Tuning the mean nearest-neighbour distance of PdPtSn8 (C222) by strain along [100] under uniaxial stress

To pin down the strain along [100] under uniaxial stress at which PdPtSn8 (C222) had a mean nearest-neighbour distance of 2.7787 Å, within 0.0006 Å, a series of PBEsol runs was made in VASP. Only a fixed set of settings was available for the simulations: -1.5, 0, +1.5 and +3 %.

Starting at 0 %, the calculation returned 2.7870 Å. The value so far was too high. Since stretching a crystal usually moves its atoms apart, the next run used -1.5 %, which gave 2.7786 Å.

The value was within the tolerance of the target, which ended the search after two runs. Interpolating between the runs, exactly 2.7787 Å would have been reached at about -1.48 %.